### Adjusting pressure to reach a target volume per atom for Ni3Ge (Cu3Au type)

At which pressure does the volume per atom of Ni3Ge (Cu3Au type) reach 10.68 Å³, within 0.03 Å³? I answer this with SevenNet-0 calculations in SevenNet. Runs are possible at 0, 4, 8 and 12 GPa, and at no settings outside this list.

At 8 GPa, the first calculation yields 10.86 Å³.

The value so far is too high. Since pressure lowers the volume per atom, I moved to 12 GPa, which gave 10.66 Å³.

That is within the tolerance, so the search stops here.